**A target effective electron mass among crystals of four elements**

The task is to find, among 12 crystals of four elements, a crystal with an effective electron mass of 0.71 mₑ, to within 0.03 mₑ, calculating one candidate at a time with optB88-vdW in SIESTA 5.4.2. The earlier calculations give us the band gap of every candidate, as the table shows:

| candidate | structure | band gap (eV) |
|---|---|---|
| Al2GaInP4 | Pm | 1.5 |
| CdPbPF | P4/nmm | 0.7 |
| LiInNCl | R3m | 1.0 |
| Zn2HgSe2S | I-4m2 | 0.5 |
| YTaIBr7 | P1 | 1.1 |
| Li2ZnSnSe4 | I-4 | 1.3 |
| Ba3Hf2TiO9 | P-3m1 | 2.6 |
| Ba2TaBiO6 | R-3 | 2.6 |
| LaYAl2O6 | P-3m1 | 3.4 |
| CaTi2SnO6 | P4mm | 1.4 |
| Ga2In2Se3S | P3m1 | 0.3 |
| Mg5TeSe2S2 | I-4m2 | 2.0 |

For crystals of four elements, earlier results show that the band gap and the effective electron mass mostly rise together, with a larger band gap going along with a larger effective electron mass, and that guides the search. We start with Zn2HgSe2S, and its effective electron mass comes out as 0.06 mₑ. We're below the target, so we pick Mg5TeSe2S2, whose band gap of 2.0 eV is larger. That gives 0.21 mₑ. The value is too low. The next choice is therefore Ba3Hf2TiO9, which has a larger band gap of 2.6 eV, and its result is 0.70 mₑ. With that result, close to 0.71 mₑ, this crystal is the one the search was looking for.